Which of these 13 crystals of space group R3m that contain silicon has a density of 9.223 g/cm³, within 0.200 g/cm³? To answer that, the candidates were calculated one at a time with PET-OMat-S in UPET 0.3.1. Before starting, we already had the mean atomic mass for all candidates, given in the following table.

```
candidate     mean atomic mass (u)
CoNiPt2Si2                    94.0
Co2NiRuSi8                    41.9
GeSiC2                        31.2
CoNi2Ru2Si10                  44.0
SiGe3Sn3C                     76.8
ZrNbSiB                       55.8
Si3Ge3Sn2                     67.4
HfCrSiC                       67.6
Si2Ge5Sn                      67.3
SiGe2Pb                       95.1
VSi4C5                        22.3
Si3Sn2Pb2C3                   77.2
Si5Sn3                        62.1
```

For crystals of space group R3m that contain silicon, earlier results suggest a trend: the mean atomic mass and the density tend to rise together, so those with a higher mean atomic mass mostly have a higher density. This guides which one to pick.

1. The search begins with Si5Sn3. Its density is 3.978 g/cm³.
2. The value is too low. Going to a higher mean atomic mass leads to CoNiPt2Si2 at 94.0 u, which gives 11.252 g/cm³.
3. Drawing a straight line through the last two points, the target should lie near a mean atomic mass of 85.1 u. The closest remaining candidate is Si3Sn2Pb2C3 at 77.2 u, which gives 6.881 g/cm³.

So the search ends here with no hit. It is worth seeing how that conclusion is reached. The results and the guiding rule together say the wanted crystal should have a mean atomic mass between 77.2 u and 94.0 u, and when I checked the candidates we had not run yet, none of them fell between those values. The closest result was CoNiPt2Si2's, at 11.252 g/cm³.